### Adjusting strain along [001] under uniaxial stress to reach a specified effective hole mass in AlBAs2 (I2_12_12_1)

For AlBAs2 (I2_12_12_1), the strain along [001] under uniaxial stress is varied until the effective hole mass comes to 0.31 mₑ, within 0.01 mₑ. The calculations use LAK in VASP. The crystal structures had been relaxed beforehand with r2SCAN. Calculations are limited to -3, -2, -1 and 0 %.

At 0 %, the result is 0.35 mₑ.

The value from the first run, taken at a range limit, exceeds the target. The search continues on the one open side with -1 %, which gives 0.29 mₑ.

-1 % and 0 % are adjacent and their results straddle 0.31 mₑ. Neither is close enough. -1 % gives the smaller deviation, with 0.29 mₑ. On a straight line, 0.31 mₑ would be reached at about -0.7 %.